## Finding a wanted electron–phonon coupling constant among crystals that contain carbon

This search asks which of 14 crystals that contain carbon has an electron–phonon coupling constant of 0.64 to within 0.03. Candidates are calculated one by one with PBEsol, using the unnamed plane-wave code. The Drude plasma energy of each candidate is known from previous calculations and is given in the table.

\begin{tabular}{lr}
\hline
candidate & Drude plasma energy (eV) \\
\hline
ZrHfC (R3m) & 4.0 \\
Ta3C2 (R-3m) & 5.1 \\
ZrHf2CN2 (P-3m1) & 7.3 \\
Ta2VCN2 (Pm) & 3.6 \\
VWC2 (Pmm2) & 5.0 \\
ZrNbC2 (P4/mmm) & 5.9 \\
TaNbC (P3m1) & 3.0 \\
W2SiC (P-6m2) & 4.2 \\
Ta2NbCN2 (Amm2) & 3.7 \\
Ta2MoCN2 (Amm2) & 3.6 \\
WMoSiC (P3m1) & 4.0 \\
Zr2NbCN2 (P3m1) & 6.5 \\
ZrTiC2 (P4/mmm) & 3.4 \\
NbC (NiAs type) & 5.4 \\
\hline
\end{tabular}

The choice is guided by a trend seen in earlier results for crystals that contain carbon: a higher Drude plasma energy mostly means a larger electron–phonon coupling constant.

Our first choice is WMoSiC, with a result of 0.31. The result is below the target. Next is ZrNbC2, with a higher Drude plasma energy of 5.9 eV, which gives 0.63. ZrNbC2 gives 0.63, which meets the target. We needed two runs.